The goal is a crystal with a static permittivity of 35.3, within 1.0, from a pool of 8 crystals with the fluorite structure. Calculations with PBE, run in the unnamed plane-wave code, check the candidates one by one.

The table shows the minimum direct gap for every candidate, taken from earlier calculations.

```
candidate  minimum direct gap (eV)
PbF2                           4.6
HfO2                           3.7
CdF2                           3.5
CaF2                           7.4
BaF2                           6.8
SrF2                           6.9
MgF2                           6.8
SrCl2                          5.5
```

A pattern from earlier results for crystals with the fluorite structure helps here: those whose minimum direct gap is larger mostly have a static permittivity that is lower. We begin with SrF2. Its static permittivity comes out as 7.9. The result lies below the target. We move to a crystal with a smaller minimum direct gap, HfO2 (3.7 eV), and get 41.2. A linear estimate from the last two results points to a minimum direct gap near 4.3 eV. The closest remaining candidate is PbF2, with 4.6 eV, and its result is 35.3. The value lies within the tolerance, which makes this crystal the answer to the search.